Finding the biaxial strain in the (110) plane that gives CdSe (zinc blende) a chosen density

For CdSe (zinc blende), the biaxial strain in the (110) plane is sought at which the density comes to 5.336 g/cm³ (within 0.007 g/cm³). The runs use HSE06 in VASP. Runs are possible only at the following settings: 0, +0.8, +1.6 and +2.4 %.

First run: 0 %, giving 5.470 g/cm³. So far the value is too high, and stretching a crystal usually lowers its density. Hence the next run uses +1.6 %. Result: 5.378 g/cm³. A straight line through the last two runs reaches the target at about +2.33 %. The nearest available setting is +2.4 %, which gives 5.332 g/cm³. The result is close enough to 5.336 g/cm³, and the search is complete after three runs.